The shear modulus of crystals of space group P-3m1 and the choice of a candidate

Here the task is to find, among 11 crystals of space group P-3m1, a crystal with a shear modulus of 59.16 GPa, within 5.00 GPa. The shear modulus is calculated in MACE with MACE-MPA-0, candidate by candidate. For each candidate the volume per atom is already known from earlier work of this kind and appears in the table that follows.

\begin{tabular}{lr}
\hline
candidate & volume per atom (Å³) \\
\hline
Al3Co & 14.046 \\
AlGaHg2O4 & 13.226 \\
CdCu2GeO4 & 13.521 \\
LuScTi2O6 & 12.071 \\
CrRe2 & 14.238 \\
LuScO3 & 11.937 \\
LuSc2N3 & 12.147 \\
HfNb2CN2 & 11.368 \\
HfTi2CN2 & 10.518 \\
MnCdTe2 & 27.122 \\
Ti4CN3 & 9.920 \\
\hline
\end{tabular}

Among crystals of space group P-3m1, a larger volume per atom has mostly gone together with a lower shear modulus in earlier results, and the choice of candidates follows this trend. The search starts with HfTi2CN2, which gives 177.17 GPa. The result is too high. The next candidate therefore has a larger volume per atom: CrRe2, at 14.238 Å³, which gives 63.80 GPa. It is thus the crystal that was looked for.